Using TASK in VASP, we search for the pressure at which the minimum direct gap of H4CN2O (Pnma) equals 6.70 eV, give or take 0.03 eV. Note for reference: the atomic positions and cells were relaxed with HSE06+D3 before these calculations were run. Since calculations could be done at 0, 2, 4 and 6 GPa only, the question must be answered among these values.

A first calculation at 0 GPa yields 6.89 eV. Starting from the end of the range gave a value that was too high. That leaves settings on one side only. With 2 GPa the result is 6.69 eV. This meets the target: at 2 GPa the result is 6.69 eV, after two runs in all.